Target: a density of 2.43 g/cm³ for Cs2LiLaCl6 (Fm-3m), within 0.04 g/cm³. The share of Cs replaced by K is varied, and each run is calculated with PBE in VASP. Results can be obtained for 0, 25, 50, 75 and 100 %, but not for intermediate or other settings.

The first run, at 50 %, gives 2.84 g/cm³.
Since the value is too high and one point gives no direction, 0 % is tried next, giving 3.26 g/cm³.
By linear estimate from the last two runs, the target lies at about 99 %. The run at 100 %, the nearest setting available, gives 2.41 g/cm³.
The result meets the target of 2.43 g/cm³ within tolerance, so the search stops here, after three runs.